Calculations with PBEsol, run in GPAW, are used to find the pressure that brings the volume per atom of Cu3AsP (P-6m2) to 15.8 Å³, allowing 0.1 Å³ either way. Any answer has to come from a short list, since runs are available at 0, 2, 4 and 8 GPa and nowhere in between.

A first calculation at 0 GPa comes out at 16.9 Å³. So far the value is too high. Since pressure lowers the volume per atom, the next setting to try is 4 GPa, which gives 16.3 Å³.

If the last two results are joined by a straight line, the target lies at about 7.3 GPa. The nearest setting available, 8 GPa, gives 15.8 Å³. This falls within the tolerance of the target, and the search ends after three runs.